Which of 14 crystals that contain zirconium has a minimum direct gap of 1.670 eV, within a tolerance of 0.100 eV? To answer this, the minimum direct gap is computed for each candidate in turn with r2SCAN+D3(BJ) in the unnamed code.

For each candidate the volume per atom is known from prior calculations, as set out below.

| candidate | structure | volume per atom (Å³) |
|---|---|---|
| Sc2Zr2O7 | Fd-3m | 12.0 |
| Zr3SnO8 | Immm | 12.6 |
| ScZrTaO6 | P4_2nm | 12.1 |
| Zr2TiSnN4Cl4 | Fmm2 | 18.9 |
| ZrSe2 | P2_1/c | 23.2 |
| ZrO2 | P4_2/nmc | 11.2 |
| ZrSnS4 | P2/m | 23.1 |
| NaYZr2O6 | Amm2 | 13.8 |
| ZrSnS4 | P-3m1 | 22.8 |
| ZrHfO4 | Pmmn | 11.1 |
| ZrS2 | R-3m | 22.9 |
| ZrHf2Se4S2 | Cm | 24.4 |
| ZrHf4Se8S2 | P3m1 | 24.7 |
| Zr3HfO8 | Pm-3m | 10.9 |

Among crystals that contain zirconium, previous calculations indicate that a larger volume per atom generally accompanies a smaller minimum direct gap. The search is directed accordingly. The search begins with ScZrTaO6, for which the calculation gives 3.947 eV. The value lies above the target. The next candidate is therefore ZrSnS4 (P-3m1), with a larger volume per atom of 22.8 Å³, and its calculation yields 1.953 eV. According to a straight line through the two most recent results, the target corresponds to a volume per atom of about 24.3 Å³. The candidate closest to this value is ZrHf2Se4S2, with 24.4 Å³, and it produces 1.600 eV. With this value the search is complete, as this crystal meets the requirement.